This section describes a search among 10 sheets that contain aluminium for an in-plane Young's modulus of 47 N/m, within a tolerance of 1 N/m. Each candidate was calculated in turn with PET-OMat-S+D3(BJ) as implemented in UPET 0.3.1. The table below gives the mean nearest-neighbour distance for each candidate, as obtained in earlier calculations.

```
candidate	mean nearest-neighbour distance (Å)
Al3Ga2InTe6	2.608
AlB3P4	1.915
Al2SeS	2.387
AlBP2	1.967
AlGaTe2	2.581
AlInTe2	2.711
Al3GaIn2Te6	2.639
Al3BP4	2.061
Al6TeSe3S2	2.421
AlP	2.266
```

For sheets that contain aluminium, earlier results indicate that the in-plane Young's modulus is mostly lower where the mean nearest-neighbour distance is larger. The choice of candidates follows this trend.

Starting with AlBP2, we obtain an in-plane Young's modulus of 80 N/m. Too high a value calls for a larger mean nearest-neighbour distance. The next candidate is Al3Ga2InTe6, at 2.608 Å, and it gives 53 N/m. Since the result is too high, we moved to a larger mean nearest-neighbour distance and calculated AlInTe2 (2.711 Å), obtaining 47 N/m. This crystal is the one we were looking for, and the search ends here.